Searching crystals that contain tin for a crystal of given effective electron mass

Goal: find, among 15 crystals that contain tin, one with an effective electron mass of 0.56 mₑ (±0.02 mₑ). Each candidate is calculated in turn with LDA in GPAW. All structures had been relaxed with PBE before these runs.

Here are the candidates with their band gap, taken from earlier calculations:

| candidate | structure | band gap (eV) |
|---|---|---|
| ZrSi2GeSn2N8 | Pm | 1.28 |
| SiGeSn2O8 | Immm | 1.03 |
| Ba2SrSn3O9 | P-3m1 | 0.39 |
| SnO2 | P6_322 | 1.82 |
| Si9SnC2 | P3 | 0.59 |
| SrAl2SnO6 | P-3m1 | 1.09 |
| TiSn3O8 | Immm | 1.39 |
| MgZnSn2O6 | R3 | 1.73 |
| Si2GeSnO8 | P1 | 2.94 |
| Si3SnO8 | P-4 | 3.89 |
| Hf2SiSnO8 | I-4m2 | 3.23 |
| SiGeSn2O8 | Cmmm | 1.01 |
| SnPbCl4 | R-3m | 2.83 |
| SnSiO4 | P2 | 2.50 |
| GeSnO3 | Amm2 | 0.88 |

Earlier results for crystals that contain tin show that a larger band gap mostly goes with a larger effective electron mass, which guides the choice here.

The first candidate is SnO2, with an effective electron mass of 0.48 mₑ.

Fell short. Next, SnSiO4, whose band gap is larger at 2.50 eV, gives 0.52 mₑ.

Joining the last two results by a straight line, the target falls at a band gap of about 3.18 eV. Next is Hf2SiSnO8, at 3.23 eV: 0.55 mₑ.

So the answer is Hf2SiSnO8, with 0.55 mₑ for a target of 0.56 mₑ, found in three runs.